At what pressure does the band gap of AlAuCl4 (C2/m) come to 1.361 eV, within 0.008 eV? Calculations with LDA in GPAW answer this. The calculations use structures relaxed earlier with PBE+D3(BJ). Values exist only at 0, 1, 2, 3 and 4 GPa, with no intermediate settings.

Run one, at 3 GPa, gives 1.410 eV.

As the value is too high and the trend unknown, a second run at 2 GPa yields 1.365 eV.

This is within the tolerance of the target, and the search ends.